Which of 12 crystals of space group R-3m has a band gap of 1.86 eV, within 0.20 eV? The band gap is calculated with HSE06@PBE in GPAW, one candidate at a time. The geometries were not optimised in these calculations but taken from an earlier relaxation with PBEsol. The table below gives the known mean atomic mass of every candidate.

```
candidate  mean atomic mass (u)
CdCN2                     38.11
GaAlN2                    31.18
LaSb5O12                  52.21
Ca2AsBr                   58.75
NaBiS2                    74.02
SrPbSe2                  113.19
RbInSe2                   89.56
RbLaO2                    64.09
BaZnF4                    46.45
Sr2PI                     83.28
NaYF4                     31.31
CaMgO2                    24.10
```

Among crystals of space group R-3m, previous calculations indicate that a higher mean atomic mass usually goes with a smaller band gap. This trend informs which candidate to examine next.

For RbLaO2, the first crystal examined, the result is 4.93 eV.

The last result lies above the target, which points to a crystal with a higher mean atomic mass. SrPbSe2, at 113.19 u, produces 2.04 eV.

With this value close to 1.86 eV, the search has found its crystal after two runs.